This section describes how I searched for the strain along [010] under uniaxial stress at which the transverse strain of Li5PS4Cl2 (Amm2) equals 0.45 % within 0.04 %, with calculations at the r2SCAN level in VASP. Only -1.5, -0.75, +0.75 and +1.5 % can be used as settings.

At +1.5 %, the first calculation yields −0.44 %. I found the value to be too low. As a crystal that is stretched in one direction usually shrinks across it, the next setting to try was +0.75 %, and it gave −0.22 %. Drawing a straight line through the two most recent results puts the target at roughly −1.53 %. The nearest setting I can use is −1.5 %. It gives 0.43 %. This run, at −1.5 % with 0.43 %, satisfies the target, and I stopped the search after three runs.